This entry looks for the pressure at which VMoSe2S2 (P-6m2) has a maximum atomic spin moment of 0.757 μB, within 0.006 μB. The runs use PBE+D3(BJ) in GPAW. Runs are available only at 0, 1.5, 3 and 4.5 GPa.

At 0 GPa, the first result is 0.772 μB. The search began at the end of the range. That first value was too high. So the remaining settings all lie on one side. Next comes 3 GPa, which gives 0.710 μB. The results at 0 GPa and 3 GPa bracket the target. 1.5 GPa lies between them and is tried next. The result is 0.741 μB. Between 0 GPa and 1.5 GPa there is no further setting. The target of 0.757 μB lies between their two results. Each misses it by more than the tolerance. The closer is 0 GPa, giving 0.772 μB. A linear estimate places the target near 0.7 GPa.